## Biaxial strain in the (0001) plane as a means to set the in-plane stress of Cd5SeS4 (R3m)

At which biaxial strain in the (0001) plane does the in-plane stress of Cd5SeS4 (R3m) come to -1.287 GPa, within 0.100 GPa? This is answered with Stillinger-Weber in LAMMPS 22 Jul 2025. The available runs are limited to -1, -0.5, +0.5 and +1 %.

The first run, at +0.5 %, gives 0.675 GPa. The result so far is too high. Since more stretching needs more tensile stress, the next setting is -0.5 %. It gives -0.657 GPa. A straight line through the last two points crosses the target at about -0.97 %. The run at -1 %, the nearest setting, gives -1.351 GPa. This lies close enough to the target of -1.287 GPa. The search stops after three runs.